Search for Ni3Sn4 (C2/m): at what strain along [100] under uniaxial stress is the density equal to 8.57 g/cm³, within 0.01 g/cm³? Each run is a SevenNet-l3i5 calculation in SevenNet. Runs are available only at -3.6, -2.4, -1.2 and 0 %.

The search starts at 0 %. The result is 8.47 g/cm³. The value so far is too low. Since stretching a crystal usually lowers its density, the next setting is -1.2 %. It gives 8.50 g/cm³.

A straight line through the last two runs reaches the target at about -4.0 %. The nearest setting available is -3.6 %. It gives 8.57 g/cm³. This is within the tolerance. The search ends.

Each run from the text above is listed here in the order it was done.

| strain (%) | density (g/cm³) |
|---|---|
| 0 | 8.47 |
| -1.2 | 8.50 |
| -3.6 | 8.57 |